Which of these 8 sheets that contain vanadium has a density of states near the Fermi level of 0.62 states/eV per atom, within 0.01 states/eV per atom? We calculate the density of states near the Fermi level one candidate at a time with rVV10 in the unnamed code.

Here is the mean nearest-neighbour distance of each candidate, as found in earlier calculations.

| candidate | form | mean nearest-neighbour distance (Å) |
|---|---|---|
| VNi3Te8 | single layer | 2.6198 |
| VPtSnS6 | 2 layers | 2.4282 |
| VSnS4 | single layer | 2.4440 |
| VMoO5 | 2 layers | 1.7330 |
| ZrHfV2Se8 | single layer | 2.5937 |
| TiVP2Te6 | single layer | 2.5647 |
| VCr2Te4Se2 | 2 layers | 2.5957 |
| VCrP2Se8 | single layer | 2.3095 |

Among sheets that contain vanadium, a larger mean nearest-neighbour distance has mostly gone with a higher density of states near the Fermi level in earlier results. That guides which candidate we try.

For VCr2Te4Se2, the first candidate, the density of states near the Fermi level is 0.54 states/eV per atom.

Too low, which points to a larger mean nearest-neighbour distance. VNi3Te8, at 2.6198 Å, gives 0.62 states/eV per atom.

That matches the target 0.62 states/eV per atom within the tolerance, so this is the crystal we wanted.